Finding the biaxial strain in the (100) plane that gives Cu3Ag3Pt (Cmcm) the wanted volume per atom

This entry searches for the biaxial strain in the (100) plane at which the volume per atom of Cu3Ag3Pt (Cmcm) is 15.021 Å³, allowing 0.008 Å³. PET-OMat-S calculations in UPET supply the values. The setup allows runs at -0.5, 0, +0.5 and +1 %, with no settings in between or beyond these.

First run: at −0.5 %, the value is 14.873 Å³.

The value so far is too low. Since stretching a crystal usually gives it more volume, the next run moves to +0.5 %, which gives 14.974 Å³.

A linear estimate from the last two points puts the target near +0.97 %. I run at +1 %, the closest setting, and get 15.023 Å³.

With this result inside the tolerance, the search is complete after three runs.